This section searches for the strain along [1-100] under uniaxial stress that brings the volume per atom of LaAgSO (P3m1) to 22.681 Å³, to within 0.004 Å³, using PBE calculations in SIESTA. The choice is limited to 0, +1.2, +2.4 and +3.6 %, since these are the only settings at which runs can be made.

The first run, at 0 %, gives 22.641 Å³. Here the value is too low, and stretching a crystal usually gives it more volume. This points to +1.2 % as the next setting, which yields 22.682 Å³. This is within the tolerance of the target, so the search ends after two runs.